To answer at which biaxial strain in the (100) plane the strain normal to the plane of Ge2N2O (Cmc2_1) reaches -0.59 % within 0.10 %, runs with PBE in GPAW 26.7.0 are carried out. Only the settings -2.4, -1.2, +1.2 and +2.4 % were available for the runs.

Starting at +2.4 %, the calculation gives -1.07 %.

It is known that a crystal that is stretched in a plane usually gets thinner across it. With the present value too low, the next run therefore uses +1.2 %, which yields -0.54 %. This is within the tolerance, so the search ends here.